The aim here is to find the pressure at which ZnSiN2 (Pna2_1) attains a change in volume per atom of -4.331 %, to within 0.300 %. The answer comes from calculations with r2SCAN, run in VASP 6.6.1. Calculations are available only at the following settings: 5, 10, 15 and 20 GPa.

An initial run is made at 20 GPa, and it gives -7.566 %.

With the extreme setting of the first run giving too low a result, every remaining candidate lay on a single side of it. Of these, 15 GPa was tried next, and the calculation returned -5.938 %.

The two latest results, joined by a straight line, suggest about 10.1 GPa. At 10 GPa, the closest available value, the calculation gives -4.156 %.

The result falls within the tolerance, which concludes the search.